**Crystals with the cubic perovskite structure screened for a target lattice parameter a**

One candidate at a time, PBEsol calculations in VASP are used to find which of 9 crystals with the cubic perovskite structure reaches a lattice parameter a of 3.821 Å, to within 0.050 Å. The candidates are listed with their known mean atomic masses:

| candidate | mean atomic mass (u) |
|---|---|
| KGeI3 | 98.49 |
| CsTiCl3 | 57.43 |
| SrHfS3 | 72.46 |
| AgWO3 | 67.94 |
| RbTaO3 | 62.88 |
| CaCuH3 | 21.33 |
| GaCoO3 | 35.33 |
| KMgCl3 | 33.95 |
| CaFeO3 | 28.78 |

Earlier results for crystals with the cubic perovskite structure show that those with a higher mean atomic mass mostly have a larger lattice parameter a. This trend, which holds for crystals with the cubic perovskite structure, was used to guide the choice.

1. First run, KMgCl3: lattice parameter a 4.939 Å.
2. Since the result is too high, CaCuH3 follows, its mean atomic mass being lower at 21.33 u. It gives 3.567 Å.
3. A straight line through the last two results puts the target at a mean atomic mass of about 23.67 u. Of those left, CaFeO3 comes nearest (28.78 u) and gives 3.729 Å.

No untried candidate lies between 28.78 u and 33.95 u in mean atomic mass, which is the range indicated for the wanted crystal by the results and the search rule. The search was therefore stopped after three runs. Closest value recorded: 3.729 Å, for CaFeO3.